SiGe (P-6m2): setting the maximum zone-centre phonon frequency without LO shift by biaxial strain in the (10-10) plane

The task for SiGe (P-6m2) is to find the biaxial strain in the (10-10) plane that brings its maximum zone-centre phonon frequency without LO shift to 459.30 cm⁻¹, within 0.80 cm⁻¹, using PBE calculations in GPAW. Of all possible settings, only -1.5, -1, -0.5 and 0 % can be used in a run.

Run 1, at 0 %, comes out at 453.67 cm⁻¹.

Undershoot on run one, taken at the limit of the settings. Moving inward to -0.5 %, the value is 459.39 cm⁻¹.

Close enough to 459.30 cm⁻¹. Done after two runs.